**Worked exercise: searching crystals that contain oxygen for a given minimum direct gap**

Calculations with LAK in VASP, one candidate at a time, are used to find which of 11 crystals that contain oxygen has a minimum direct gap of 4.36 eV, within 0.10 eV.

We start from known values. The formation energy of each candidate has been calculated before, and the table shows the results.

```
candidate   structure  formation energy (eV/atom)
CaZr2PbO6      P4/mmm                      -3.131
TiSiO4        P-42_1m                      -3.038
KHf2BiO6        I-42m                      -2.966
SrSnB2O6          R-3                      -2.709
LiInO2           R-3m                      -2.030
Sr2TiSnO6       Fm-3m                      -3.033
BaHf2PbO6      P4/mmm                      -3.345
Ba3Sc2O5F2     I4/mmm                      -3.715
NaLaSn2O6      P4/mmm                      -2.419
TiSiO4          F-43m                      -3.139
Na2PdO6           R-3                      -0.762
```

For crystals that contain oxygen, earlier results suggest that the minimum direct gap tends to be smaller when the formation energy is higher. We let this guide the search. A calculation for Sr2TiSnO6 comes first and yields 3.58 eV. The value falls short, which points to a crystal with a lower formation energy. For Ba3Sc2O5F2 (formation energy -3.715 eV/atom) the calculation yields 4.43 eV. The result fits the target of 4.36 eV, so this is the crystal we wanted. In all, the search took two runs.